The target was a maximum zone-centre phonon frequency without LO shift of 289.2 cm⁻¹ for CoNi (P4/mmm), within 3.0 cm⁻¹, reached by varying the pressure. The calculations used SevenNet-0 in SevenNet 0.13.0. Runs were possible only at 0, 5, 10 and 15 GPa.

At 0 GPa, the first run gave 265.1 cm⁻¹. An initial value below the target, obtained at the limit of the range, left settings on only one side to try. Next was 10 GPa: 311.5 cm⁻¹.

From a straight line through the last two points, the target lay at about 5.2 GPa. A run at the nearest available setting, 5 GPa, returned 287.4 cm⁻¹. That met the target of 289.2 cm⁻¹ within the tolerance, which closed the search.